**Searching crystals that contain gallium for one with the wanted band gap**

The question was which of 8 crystals that contain gallium has a band gap of 1.18 eV, to within 0.06 eV. I calculated the band gap for one candidate at a time with OFR2 in VASP.

For each candidate, the formation energy is known from earlier work, and I've listed it below.

| candidate | formation energy (eV/atom) |
|---|---|
| Al2GaCd3As3Se3 (Cm) | -0.5580 |
| AlGaSbAs (R3m) | -0.2714 |
| HfZn3AlGa2 (C2/m) | -0.1787 |
| Sr3GaO (Pm-3m) | -1.2777 |
| Ba2Al3GaO8 (P3) | -2.8920 |
| BaMgGa3 (I-4m2) | -0.4386 |
| AlGaAg2S4 (I-4) | -0.7128 |
| AlGaAg2O4 (P-3m1) | -1.6861 |

Past results for crystals that contain gallium show the formation energy and band gap moving in opposite directions for the most part, with a higher formation energy generally meaning a smaller band gap. That shaped the order of the search.

The search began with Al2GaCd3As3Se3, giving 1.06 eV. The value falls short, which calls for a lower formation energy. Sr3GaO, with -1.2777 eV/atom, gave 0.00 eV. The value for Sr3GaO moved away from the target rather than towards it, a sign that the formation energy alone doesn't decide things. Since the result is below the target, I picked AlGaAg2O4, whose formation energy is lower, at -1.6861 eV/atom. It came out at 1.14 eV. So the answer is AlGaAg2O4, at 1.14 eV, found in three runs.